### Finding the pressure that sets the maximum atomic spin moment of Fe2CoNi (Heusler)

The target is a maximum atomic spin moment of 2.581 μB for Fe2CoNi (Heusler), with a tolerance of 0.004 μB. The pressure is varied, and each setting is calculated with vdW-DF-cx in SIESTA. The crystal structures were relaxed beforehand with another method, PBEsol. Only the values 0, 3, 6 and 12 GPa can be sampled in the calculations.

The starting point is 3 GPa. It gives 2.643 μB. The result is above the target. A single run cannot show the direction, so the next run is at 0 GPa. It gives 2.668 μB.

A straight line through the last two runs reaches the target at about 10.4 GPa. The nearest available setting is 12 GPa, which gives 2.579 μB. The value is within the tolerance. No further runs are needed. The search took three runs.